Screening crystals that contain oxygen for a target band gap

Among 11 crystals that contain oxygen, the search looks for one with a band gap of 4.88 eV, within 0.10 eV. Each candidate is calculated separately with PBE in GPAW. Before these calculations, all structures had been relaxed with PBEsol. For all candidates, the mean atomic mass is known beforehand:

| candidate | structure | mean atomic mass (u) |
|---|---|---|
| Ba2TiNbO6 | Fm-3m | 51.1 |
| LiSbSO | R3m | 44.2 |
| Al3GaO6 | R3 | 24.7 |
| MgZn3O4 | Cc | 35.6 |
| Sc2ZrPbO6 | R32 | 48.4 |
| BaTiO3 | cubic perovskite | 46.6 |
| CdSnO3 | R3c | 55.8 |
| ZrTiGe2O8 | I-4m2 | 34.4 |
| Zn2SiSnO6 | R3 | 37.4 |
| CrMoO6 | Amm2 | 30.5 |
| CsCNO | Pnma | 43.7 |

In crystals that contain oxygen, the band gap is mostly smaller when the mean atomic mass is higher, as earlier results show. The search uses this trend to pick candidates.

Calculation of Ba2TiNbO6 comes first and gives 0.00 eV.

The result lies below the target. Next is Al3GaO6, whose mean atomic mass of 24.7 u is lower, and the calculation gives 4.88 eV.

This crystal is the one that was looked for, and the search ends after two runs.